Finding a crystal with a given substitution energy among cadmium-doped crystals that contain phosphorus

The target is a substitution energy of 0.937 eV, with a tolerance of 0.050 eV, and the candidates are 10 cadmium-doped crystals that contain phosphorus. Their substitution energy is calculated one by one with PBE in VASP 6.6.1. Earlier calculations provide the change in volume per atom of each candidate, and the table below summarises them.

```
candidate   crystal structure                                                              defect  change in volume (%)
Al3Ga3PN5                P3m1                                          Cd-doped, cell of 36 atoms                 1.008
Al3As2P                    Cm                                          Cd-doped, cell of 36 atoms                 1.169
Ga2InBP4                 P3m1                                          Cd-doped, cell of 32 atoms                -0.899
Ga3SbAsP                 P3m1                                          Cd-doped, cell of 24 atoms                 0.926
GaIn2As2P                Imm2                                          Cd-doped, cell of 30 atoms                -0.689
In2AsP                    R3m  Cd-doped, +3% biaxial strain in the (0001) plane, cell of 28 atoms                 0.185
Al7As6P                  Imm2                                          Cd-doped, cell of 28 atoms                 1.499
Al2AsP                  P-4m2                                          Cd-doped, cell of 32 atoms                 1.287
AlIn5P6                    Pm                                          Cd-doped, cell of 24 atoms                -0.231
GaIn3As2P2                 Cm                                          Cd-doped, cell of 32 atoms                -0.587
```

Among cadmium-doped crystals that contain phosphorus, earlier results show that those with a larger change in volume per atom mostly also have a higher substitution energy. This trend guided the choice of candidates. The search begins with Cd-doped Al3Ga3PN5, for which the calculation gives 1.198 eV. The value exceeds the target, and the search therefore moves to a smaller change in volume per atom. For Cd-doped In2AsP, with a change in volume per atom of 0.185 %, the result is 0.918 eV. Since this lies within the tolerance, the crystal in question is the one sought, and the search stops after two runs.